### Finding the pressure at which SnSb (P6/mmm) reaches a given Fermi velocity

Consider SnSb (P6/mmm). Calculations with r2SCAN+SOC in VASP are used to find the pressure at which its Fermi velocity equals 14.14 ×10⁵ m/s, to within 0.04 ×10⁵ m/s. Before these calculations, the structures were relaxed with r2SCAN, a different method. Only the settings 0, 1.5, 3 and 6 GPa are open to calculation, so the search proceeds over this list alone.

The first run, at 0 GPa, gives 13.73 ×10⁵ m/s. The value from the first run, made at an extreme setting, is too low. Because no setting lies further out on that side, the search must turn toward the others, and the next run, with 1.5 GPa, gives 13.95 ×10⁵ m/s. The straight line through the two latest runs meets the target at about 2.8 GPa. Taking the nearest available setting, 3 GPa, we find 14.16 ×10⁵ m/s. The result is within the tolerance of the target, so we stop here, having made three runs.

The following table brings the runs together in the order in which they were made, so the steps of the exercise can be followed at a glance.

```
pressure (GPa),mean Fermi velocity (×10⁵ m/s)
0,13.73
1.5,13.95
3,14.16
```